Al8CuAg3 (C222): setting the density by biaxial strain in the (001) plane

For Al8CuAg3 (C222), the question is which biaxial strain in the (001) plane gives a density of 4.82 g/cm³, to within 0.01 g/cm³. It is answered with PBE calculations in GPAW. Only the following settings can be calculated: -1.6, -0.8, 0, +0.8 and +1.6 %.

Starting at 0 % gives 4.86 g/cm³. Because stretching a crystal usually lowers its density, a value that is too high points towards +1.6 %. That setting yields 4.78 g/cm³. From the last two runs, a linear estimate places the target at roughly +0.80 %. The run at +0.8 %, the nearest setting, yields 4.82 g/cm³. The result is close enough to the target, and no further runs are needed.